The effective hole mass of crystals that contain arsenic: a targeted search

The question addressed here is which of 13 crystals that contain arsenic has an effective hole mass of 0.16 mₑ, within 0.01 mₑ. The effective hole mass is calculated with PBE in VASP 6.6.1, one candidate at a time. The following table lists the band gap of the candidates, taken from earlier calculations.

```
candidate           band gap (eV)
Al5In3As4P4 (P1)              1.3
Al5AsP4 (Imm2)                1.4
Al2GaSbAs2 (I-4m2)            0.7
Al4GaAs5 (R3m)                1.1
Ga8SbAsP6 (Cm)                0.4
K4Ag2AsP (Amm2)               1.2
Be2SiGeAs4 (I-4)              0.6
Ga4AsP3 (P-4m2)               1.2
Al12Sb2As9P (Pm)              1.2
Al6AsP5 (P31m)                1.9
Al4SbAsP2 (P-42m)             0.6
Al2AsP (C2)                   1.4
GaB2As3 (Imm2)                0.5
```

For crystals that contain arsenic, earlier results indicate that the effective hole mass is mostly larger where the band gap is larger. The choice of the next candidate follows this. The first candidate is Be2SiGeAs4, whose effective hole mass comes out as 0.19 mₑ. With the value too high, GaB2As3 is chosen next for its smaller band gap of 0.5 eV. Its result is 0.20 mₑ. Contrary to expectation from the rule of thumb, the result for GaB2As3 moved away from the target. The band gap is thus only a partial guide, and the search goes on. Since the value is too high, a candidate with a smaller band gap follows, namely Ga8SbAsP6 with 0.4 eV. The calculation gives 0.17 mₑ. Having reached the target after three runs, the search ends with this crystal.